Suppose we need CaH2CClO3 (C2/m) with a band gap of 4.066 eV, within 0.006 eV. Which biaxial strain in the (001) plane achieves this? Calculations with r2SCAN in VASP 6.6.1 will tell. Calculations are available only at the following settings: -2, -1, 0, +1 and +2 %.

The first run, at 0 %, gives 4.016 eV.
This is too low. With one point we cannot tell which way to go, so a second run is made at +1 %. It gives 4.048 eV.
Next, a straight line through the two latest points suggests about +1.6 %. The nearest available choice, +2 %, yields 4.063 eV.
Since this result is within the tolerance of the target, no further run is needed.